**Searching crystals that contain germanium for a target electronic permittivity**

The question is which of 13 crystals that contain germanium has an electronic permittivity of 3.10 within 0.20. To answer it, we calculate the electronic permittivity with PBEsol in the unnamed plane-wave code, taking the candidates one by one. Earlier calculations provide the band gap for each of the candidates, and we collect these values in the table that follows.

| candidate | band gap (eV) |
|---|---|
| Si3GePb2C6 (P31m) | 1.2 |
| SrGa2Ge2O8 (P-3) | 3.0 |
| MgGeN2 (I-42d) | 2.6 |
| Sr2SiGeO6 (Fm-3m) | 1.4 |
| Cs4TiGeCl12 (R-3m) | 2.3 |
| Ge3N4 (P31c) | 2.2 |
| Ge2SeS3 (C2) | 2.0 |
| Ge5SnN8 (R-3m) | 1.3 |
| Mg2TiGeO6 (C2/m) | 2.3 |
| HfGeO4 (I4_1/a) | 4.2 |
| SiGe3O8 (P1) | 4.0 |
| GeO2 (I-42d) | 3.8 |
| Li2ZnGeTe2Se2 (P1) | 1.3 |

Earlier results for crystals that contain germanium show that those with a larger band gap mostly have a lower electronic permittivity, and this guides our choice among the candidates.

The first candidate is Li2ZnGeTe2Se2, and the calculation gives an electronic permittivity of 7.47. This is too high, so a crystal with a larger band gap is chosen next: GeO2, with a band gap of 3.8 eV. It gives 2.82. Since the value is too low, the search turns to a smaller band gap, choosing SrGa2Ge2O8 (3.0 eV). It gives 3.06. The result lies close enough to the target of 3.10, and this crystal is therefore the one sought.